The pressure at which the band gap of GaInAs2 (P-4m2) reaches 0.461 eV within 0.020 eV is sought. It is determined by revTPSS calculations with VASP. Runs are restricted to 0, 3, 4.5 and 6 GPa, and no other settings can be used.

The first run, at 0 GPa, gives 0.000 eV.

The opening run at the outermost setting gave too low a value. The search was accordingly continued on the only side left, with 4.5 GPa, for which 0.352 eV was obtained.

A straight line through the last two runs reaches the target at about 5.9 GPa. The nearest available setting is 6 GPa, which gives 0.453 eV.

The search ends at 6 GPa, where 0.453 eV is obtained, meeting the target of 0.461 eV after three runs.